The aim here is to find the thickness of a film with (11-20) faces at which the surface energy of TaN (WC type) comes to 2.018 J/m², within 0.005 J/m². Each step is a SevenNet-0 calculation run in SevenNet. Calculations are available only at 5.9, 7.3, 8.8 and 10.2 Å, so the answer has to be one of these settings.

A first calculation at 5.9 Å yields 2.065 J/m². Starting from the end of the range gave a value that was too high. That leaves settings on one side only. With 7.3 Å the result is 2.021 J/m². We have thus reached 2.018 J/m² within the tolerance, and the search finishes here.